At which shear strain between [100] and [010] does the mean nearest-neighbour distance of Nb4Cr4CN3 (Amm2) reach 2.043 Å, within 0.001 Å? Calculations with PBEsol in CP2K 2026.2 answer this. Runs are possible only at 0, +2.25, +4.5 and +6.75 %.

A first calculation at 0 % yields 2.050 Å. The first run used an end setting. Its result is too high. So the remaining candidates all lie on one side. The run at +4.5 % comes next. It yields 2.037 Å. A linear estimate from the last two runs puts the target at about +2.4 %. The closest setting on offer is +2.25 %. It gives 2.043 Å. This lies within the tolerance. The search ends after three runs.

The table lists each run described above, in order.

| strain (%) | mean nearest-neighbour distance (Å) |
|---|---|
| 0 | 2.050 |
| 4.5 | 2.037 |
| 2.25 | 2.043 |